## Searching crystals of space group I4/mmm that contain selenium for a target density

Which of 13 crystals of space group I4/mmm that contain selenium has a density of 6.967 g/cm³, within 0.070 g/cm³? We calculated the density for one candidate at a time with PET-OMAD-S in UPET.

The mean atomic mass is already known for each candidate:

| candidate | mean atomic mass (u) |
|---|---|
| Mg3ZnSe2S2 | 45.04 |
| Sn4Pb4Te3SeS4 | 118.35 |
| Sn3Te2Se | 115.05 |
| Ge5Te4Se | 95.25 |
| Sn2Pb2SeS3 | 103.37 |
| SnPb4Se5 | 134.24 |
| SnPb2SeS2 | 112.70 |
| SrCu2Se2 | 74.53 |
| TlCu2Se2 | 97.88 |
| Pb5Te4Se | 162.54 |
| Sn5Te4Se | 118.29 |
| Zr2Pb3Se7 | 113.07 |
| Zr3Hf2Se10 | 94.69 |

Earlier results for crystals of space group I4/mmm that contain selenium suggest that the density is mostly higher where the mean atomic mass is higher, and the search uses this as a guide. We began with SrCu2Se2, which gives 6.383 g/cm³. That is too low, so next is a crystal with a higher mean atomic mass: Zr3Hf2Se10, at 94.69 u. It gives 6.918 g/cm³. This meets the target of 6.967 g/cm³, so it is the crystal in question.